# Dependence of the minimum direct gap of Sr2ZrHfO6 (P2_1/c) on biaxial strain in the (001) plane

Target: minimum direct gap of Sr2ZrHfO6 (P2_1/c) equal to 3.812 eV (tolerance 0.010 eV). Varied: biaxial strain in the (001) plane. Method: PBE, VASP. The permitted settings are 0, +0.8, +1.6 and +2.4 %. No other values can be requested.

At 0 %, the first calculation yields 3.867 eV. The search started at an end of the setting range. That run gave a value above the target, so the remaining candidates all lie on one side of it. +1.6 % is next and gives 3.730 eV. A linear estimate based on the last two runs gives +0.64 %. The closest available setting is +0.8 %. It yields 3.814 eV. The result matches 3.812 eV within the tolerance. The search ends after three runs.

Table of runs, in the order performed:

| strain (%) | minimum direct gap (eV) |
|---|---|
| 0 | 3.867 |
| 1.6 | 3.730 |
| 0.8 | 3.814 |